Tuning the lattice parameter a of PdGe (Pnma) by share of Ge replaced by Si

Using UPET and PET-OMAD-S, a series of runs was performed on PdGe (Pnma) to locate the share of Ge replaced by Si at which its lattice parameter a equals 5.64 Å within 0.01 Å. Only the following settings can be computed: 0, 25, 50, 75 and 100 %.

The value obtained at 100 %, the starting point, is 5.56 Å.

With the first run at the outermost setting and its value too low, only settings on the opposite side are left to consider. The next run, at 75 %, gives 5.61 Å.

From a linear estimate based on the last two runs, about 60 % is expected to give the target. The calculation is therefore run at 50 % and returns 5.64 Å.

This value meets the target within the tolerance, and the search is therefore complete.